For BaSrO2 (R-3m), the biaxial strain in the (0001) plane is varied until the band gap is 2.405 eV within 0.010 eV. All runs use WC in FLEUR. The structures used here were relaxed with PBE in advance. No settings other than -4.5, -3, -1.5 and 0 % are available for runs.

At 0 % the result is 2.594 eV. Run one, at the limit of the range, gave too high a value, which leaves the settings on one side. Of these, -3 % is next and yields 2.487 eV.

A linear estimate through the last two results gives about -5.3 %. Nearest available is -4.5 %: 2.400 eV. This is within the tolerance. The search is complete after three runs.

The runs, in the order in which they were carried out, are as follows.

```
strain (%)  band gap (eV)
0                   2.594
-3                  2.487
-4.5                2.400
```